Goal: the biaxial strain in the (0001) plane at which Cd2TeSe (P3m1) has a density of 5.80 g/cm³, within 0.01 g/cm³. Calculations with PBEsol in GPAW. Runs are possible only at -1.6, -0.8, 0, +0.8 and +1.6 %.

Run 1, at +0.8 %, gives 5.75 g/cm³. Value too low. Because stretching a crystal usually lowers its density, the search moves to 0 %. Result: 5.80 g/cm³. This is within tolerance, and the search ends after two runs.